## Finding the pressure at which MoN2 (P6_3/mmc) reaches a chosen volume per atom

The question is at which pressure the volume per atom of MoN2 (P6_3/mmc) reaches 9.13 Å³, to within 0.02 Å³. We answer it by calculation with mBEEF in VASP 6.6.1. The calculations are limited to a fixed set of settings, namely 0, 5, 10, 15 and 20 GPa, and no values in between are available.

The first run, at 0 GPa, gives 9.38 Å³. The value so far is too high. Since pressure lowers the volume per atom, the next setting should lie on the side this indicates, and so we take 5 GPa, which gives 9.25 Å³. Treating the last two runs as lying on a straight line, the target falls at about 9.6 GPa. At 10 GPa, the nearest available setting, we find 9.12 Å³. The result is close enough to the target of 9.13 Å³, and no further runs are needed.